# Matching a required volume per atom among crystals that contain barium

Of 15 crystals that contain barium, one is sought whose volume per atom comes to 10.930 Å³, within 1.000 Å³. Each candidate is calculated in turn with optB88-vdW in CP2K.

For each candidate, the mean atomic mass is already available:

```
candidate          structure  mean atomic mass (u)
Ba2PbO4               I4/mmm                    78
BaTiO3                  P4mm                    47
BaPCl                   I4mm                    68
BaO                rock salt                    77
Ba2TiO4               I4/mmm                    55
Ba3PbS4                Pm-3m                    93
BaSnO2                  P4mm                    72
Ba3SrBi2                Immm                   153
BaZrO3      cubic perovskite                    55
BaIBr                   P3m1                   115
BaB6                   Pm-3m                    29
Ba3SnS4                Pm-3m                    82
Ba3SrBiSb               Imm2                   138
Ba3GeS4                Pm-3m                    77
Ba3HfSn2O9            P4/mmm                    65
```

Earlier results for crystals that contain barium show that those with a higher mean atomic mass mostly have a larger volume per atom. This guides the choice among the candidates.

1. First comes Ba3SrBi2. Its volume per atom is 45.252 Å³.
2. The value is too high. With a lower mean atomic mass of 55 u, Ba2TiO4 is next and gives 15.751 Å³.
3. The last two results, joined by a straight line, call for a mean atomic mass near 39 u. Among those left, BaTiO3 (47 u) is closest. It gives 13.362 Å³.
4. A linear estimate from the last two results points to a mean atomic mass of about 39 u. The closest remaining candidate is BaB6, at 29 u, which gives 11.207 Å³.

This is the crystal that was looked for, and the search stops here.